So, for In2O3 (R-3c): which biaxial strain in the (11-20) plane brings its band gap to 1.131 eV, to within 0.007 eV? We'll work it out with PBEsol, using the unnamed code. The runs are limited to -1.5, -0.75, 0, +0.75 and +1.5 %, with nothing in between.

Our first run is at -1.5 %, and it comes out at 1.175 eV. Here the first run already used the outermost setting and landed too high. With only one side left to try, we take -0.75 %, and the result is 1.146 eV. We're getting closer, but we need to go further. At +0.75 % we get 1.066 eV. With the target between the runs at -0.75 % and +0.75 %, 0 % is the natural next step. It gives 1.112 eV. The target of 1.131 eV lies between the results for -0.75 % and 0 %, which are neighbouring settings, but neither one is within the tolerance. The closer of the two is -0.75 %, at 1.146 eV. A straight line between the two results would hit the target at about -0.42 %.